Finding a target maximum zone-centre phonon frequency without LO shift among crystals that contain niobium

Which of 11 crystals that contain niobium has a maximum zone-centre phonon frequency without LO shift of 530 cm⁻¹, within 20 cm⁻¹? The maximum zone-centre phonon frequency without LO shift is calculated for one candidate at a time, with r2SCAN in the unnamed code. The table lists the known mean atomic mass of each candidate:

```
candidate	mean atomic mass (u)
TaNb2C3 (P-3m1)	67.1
TaNbGe (P3m1)	115.5
NbNi2Rh (P4/mmm)	78.3
Nb2MoO8 (Cmm2)	37.3
NbO2 (I4_1/a)	41.6
TaNbC (P3m1)	95.3
Ti3NbGe2 (I4mm)	63.6
NbWMo2 (P2/m)	117.2
ScNbO4 (P2/c)	33.6
Ta2Nb3N5 (P-6m2)	71.1
NbN (WC type)	53.5
```

The choice is guided by earlier results. In crystals that contain niobium, a higher mean atomic mass mostly comes with a lower maximum zone-centre phonon frequency without LO shift.

First up: Ti3NbGe2, with a maximum zone-centre phonon frequency without LO shift of 362 cm⁻¹.

Below target, so the search turns to a lower mean atomic mass. NbO2 has 41.6 u and gives 777 cm⁻¹.

Next comes a linear estimate: a mean atomic mass of about 54.7 u. That points to NbN, whose mean atomic mass is 53.5 u. It gives 534 cm⁻¹.

This is within the tolerance. It is the crystal we were looking for.